The question for Zn2CdO3 (P3m1) is this: at which biaxial strain in the (0001) plane does its mean nearest-neighbour distance come to 2.017 Å, within 0.001 Å? Calculations with PBE in GPAW 26.7.0 will tell us. We should keep in mind that runs are possible only at -2, -1, 0, +1 and +2 %.

The search opens with a run at 0 %, which gives 2.021 Å. So far the result is too high. Physics tells us that stretching a crystal usually moves its atoms apart, and following that hint we move to −1 %, where the value comes out at 2.017 Å. The run at −1 % gives 2.017 Å, which meets the target, so we stop here after two runs.